At what strain along [0001] under uniaxial stress does the volume per atom of TaNbCo6 (P-6m2) reach 11.600 Å³, within 0.010 Å³? Calculations with r2SCAN in VASP 6.6.1 are used to answer this. The available runs are limited to the settings -2.4, -1.2, 0, +1.2 and +2.4 %.

The search begins at +1.2 %, which gives 11.800 Å³. It is known that stretching a crystal usually gives it more volume. With the current value too high, the appropriate next setting is therefore 0 %, giving 11.730 Å³.

From the last two runs, a linear estimate puts the target at about -2.2 %. At -2.4 %, the nearest setting to this, the result is 11.598 Å³. The result meets the target within the tolerance, and the search stops here, after three runs.

The following table gives every run, in the sequence in which it was performed.

```
strain (%)  volume per atom (Å³)
1.2                       11.800
0                         11.730
-2.4                      11.598
```